**Matching a target effective hole mass within a set of crystals that contain nitrogen**

A search is made among 12 crystals that contain nitrogen for an effective hole mass of 1.474 mₑ, within 0.040 mₑ. One candidate at a time is calculated, with PBE in VASP. A separate LDA relaxation preceded these calculations.

The candidates and their band gap, taken from earlier calculations:

```
candidate,structure,band gap (eV)
Si3N4,P31c,4.74
Si9Ge3N16,P1,4.18
ScGaInN3,C2/m,1.49
Si2GeN4,P1,3.97
Al4InBN6,P3m1,1.42
Si3Ge3N8,Imm2,2.34
Al4GaInN6,P3m1,1.56
Sc2AlGa3N6,C2/m,2.12
Sc2AlGaIn2N6,C2,2.28
ScInN2,Pmmn,1.81
B2PN,Cm,1.07
YInN2,R-3m,1.90
```

The choice was guided by earlier results for crystals that contain nitrogen: where the band gap is larger, the effective hole mass is mostly larger as well.

A first calculation, for Al4GaInN6, gives 0.800 mₑ. Too low. Next comes Si2GeN4, whose band gap is larger (3.97 eV). Result: 1.477 mₑ. The target of 1.474 mₑ is met by this crystal. The search is complete after two runs.